**Search for the biaxial strain in the (001) plane that gives Sr2ZrHfO6 (P4/mcc) the wanted minimum direct gap**

Using VASP 6.6.1 with RPBE, a series of runs for Sr2ZrHfO6 (P4/mcc) was made to locate the biaxial strain in the (001) plane that gives a minimum direct gap of 3.91 eV to within 0.01 eV. Before these calculations, the structures had been relaxed with PBE. At -0.75, 0, +0.75 and +1.5 %, and at no other setting, runs could be performed.

A value of 3.94 eV is obtained in the first run, at 0 %.
One value that is too high does not indicate how the setting should change, so +0.75 % is tried next and gives 3.90 eV.
This lies within the tolerance, so the search ends here.